# Selecting from crystals that contain nickel by bulk modulus

The question is which of 9 crystals that contain nickel has a bulk modulus of 217 GPa, within 4 GPa. The bulk modulus is calculated with MACE-MPA-0 in MACE, one candidate at a time.

Earlier calculations supply the volume per atom of the candidates, which the table below collects.

```
candidate   structure  volume per atom (Å³)
Ni7Ru           Fm-3m                 11.38
NiRu2Si6         Immm                 14.38
CoNiCuSn       P2_1/m                 13.32
Mn2GaTlNi4       R-3m                 13.47
Ni3Pd2           Immm                 12.86
Ni2SiGe        P2_1/c                 12.89
ZrNiRuSi2       I-4m2                 14.73
ZnNiS4         P2_1/c                 16.42
Zn3In2Ni3        Pmm2                 14.70
```

Earlier results for crystals that contain nickel show that those with a larger volume per atom mostly have a lower bulk modulus. The choice of candidate follows this rule.

For ZrNiRuSi2, the first candidate, the bulk modulus comes out as 196 GPa. Since the result is too low, NiRu2Si6 is taken next, with its smaller volume per atom of 14.38 Å³. It gives 174 GPa. Against expectation from the volume per atom, the result for NiRu2Si6 lies further from the target. Further candidates follow. Since the result is too low, Ni2SiGe is taken next, with its smaller volume per atom of 12.89 Å³. It gives 148 GPa. For Ni2SiGe, the result departs from the target despite the rule of thumb. The volume per atom is evidently not the only factor, and the search proceeds. Since the result is too low, Ni7Ru is taken next, with its smaller volume per atom of 11.38 Å³. It gives 217 GPa. The search ends with Ni7Ru, whose value of 217 GPa meets the target, after four runs.